The task is to find the share of S replaced by Se at which ZrS2 (CdI2 type) has a mean nearest-neighbour distance of 2.587 Å. A deviation of 0.005 Å is allowed. Each run is a calculation with rVV10, done in VASP. The runs can be done at 0, 16.7, 50, 83.3 and 100 %. No other settings are possible.

At 100 %, the first calculation gives 2.728 Å.

Step 2. The value from the first run is too high. That run used an end setting, so all remaining settings lie on one side of it. We take 83.3 % next. The result is 2.664 Å.

Draw a straight line through the last two results. It meets the target near 63 %. We run at 50 %, the closest setting. The result is 2.632 Å.

A straight line through the last two runs reaches the target at about 3 %. The nearest setting available is 0 %. It gives 2.590 Å.

The result lies within the tolerance. We are done after four runs.